The search covers 10 crystals of four elements. Sought: a heat capacity at 300 K of 19.20 J/(K·mol of atoms) within 0.20 J/(K·mol of atoms), calculated with PET-OMAD-S in UPET 0.3.1, one candidate per run.

Earlier calculations give the following volume per atom for the candidates.

<table>
<tr><th>candidate</th><th>structure</th><th>volume per atom (Å³)</th></tr>
<tr><td>Li4MgZn3As4</td><td>P-43m</td><td>17.564</td></tr>
<tr><td>NaLiN2O6</td><td>R-3</td><td>10.867</td></tr>
<tr><td>Ba3SrBr2N2</td><td>Pm</td><td>27.300</td></tr>
<tr><td>BeCdTeSe</td><td>Pmm2</td><td>24.763</td></tr>
<tr><td>Mg4Ag3AuSb4</td><td>P-43m</td><td>22.552</td></tr>
<tr><td>Ca6As2PI3</td><td>C2/m</td><td>29.367</td></tr>
<tr><td>GaIn2AsP2</td><td>I-4m2</td><td>24.425</td></tr>
<tr><td>Li2ZnCdAs2</td><td>P-4m2</td><td>18.524</td></tr>
<tr><td>Ba2Mg4BiAs3</td><td>Cm</td><td>28.182</td></tr>
<tr><td>MgZn2TeSe2</td><td>P3m1</td><td>25.577</td></tr>
</table>

For crystals of four elements, volume per atom and heat capacity at 300 K have mostly risen together in earlier results: a larger volume per atom, a higher heat capacity at 300 K. Candidates are picked accordingly.

First run on Ca6As2PI3: 24.68 J/(K·mol of atoms). Since the value is above the target, Li4MgZn3As4 follows, with its smaller volume per atom of 17.564 Å³. It gives 23.00 J/(K·mol of atoms). The result is too high. The next candidate is NaLiN2O6, with a smaller volume per atom of 10.867 Å³. It gives 17.23 J/(K·mol of atoms). Search ended without a match after three runs. From the results so far and the search rule, the wanted crystal should have a volume per atom between 10.867 Å³ and 17.564 Å³, but no untried candidate falls in that range. Closest result: NaLiN2O6, at 17.23 J/(K·mol of atoms).